**Screening of crystals that contain sulfur for a chosen band gap**

Which of 9 crystals that contain sulfur reaches a band gap of 2.62 eV? A deviation of up to 0.06 eV is accepted. The candidates are calculated one after the other, using WC in SIESTA 5.4.2. Earlier calculations give the formation energy for every candidate. The table lists them.

| candidate | formation energy (eV/atom) |
|---|---|
| ScAlGaInS6 (R3) | −1.0996 |
| AgS4I (I4_1/a) | 0.1771 |
| MgPb2Se2S (P3m1) | −0.8658 |
| ZnPbSeS (R3m) | −0.4878 |
| ZnHgS2 (P6_3mc) | −0.5270 |
| Cu2HgSnS4 (I-42m) | −0.3555 |
| Mg5Se4S (I-4m2) | −1.3061 |
| Mg3Cd3Se5S (P3m1) | −0.9224 |
| CdPbS2 (P3m1) | −0.5107 |

Earlier results for crystals that contain sulfur show a trend. Those with a higher formation energy mostly have a smaller band gap. This guides the choice of candidates.

The first candidate is Mg3Cd3Se5S. Its band gap comes out as 1.27 eV. Too low. The next pick is Mg5Se4S, whose formation energy is lower, at −1.3061 eV/atom. It gives 2.61 eV. This is the crystal looked for. The search concludes.